**A screen of crystals of space group P2_1/m by mean nearest-neighbour distance**

The question is which of 15 crystals of space group P2_1/m has a mean nearest-neighbour distance of 2.4268 Å, within 0.0400 Å. To answer it, the mean nearest-neighbour distance is calculated with PBEsol in Quantum ESPRESSO, one candidate after the other. Already available for all candidates is the mean atomic mass, shown in the table.

```
candidate  mean atomic mass (u)
WMo                         140
Sc3AlN4                      27
Hf3TiN4                      80
HfTiGe2                      93
VMoGe4                       73
BaSb2                       127
Ta3NbC2                     110
PbSeO3                       67
SrSO3                        34
PdPtSiGe                    101
RbClO3                       34
PtIrSi2                     111
MnCoB2                       34
TaVS5                        56
KClO3                        25
```

Among crystals of space group P2_1/m, a higher mean atomic mass mostly goes with a larger mean nearest-neighbour distance, according to earlier results. The search uses this to choose the next candidate.

First in line is SrSO3, with a calculated value of 1.7538 Å.

This is too low, so a crystal with a higher mean atomic mass is tried next: PdPtSiGe, whose mean atomic mass is 101 u. It gives 2.4432 Å.

This crystal is the one that was looked for, and the search ends here.